I looked for the biaxial strain in the (0001) plane that gives Bi8Te9 (R-3m) a mean nearest-neighbour distance of 3.125 Å, allowing 0.001 Å either way. The calculations use PBE+D4 in CP2K 2026.2. The available runs cover 0, +0.75, +1.5 and +2.25 % and nothing in between.

Starting at +2.25 %, I obtain 3.140 Å. With the value too high, I used what is known from physics: stretching a crystal usually moves its atoms apart. That pointed me to +1.5 %, and the run gave 3.132 Å.

A linear estimate gives about +0.84 %. The nearest available setting is +0.75 %, and there the value is 3.125 Å. This lies close enough to the target of 3.125 Å, and I stopped after three runs.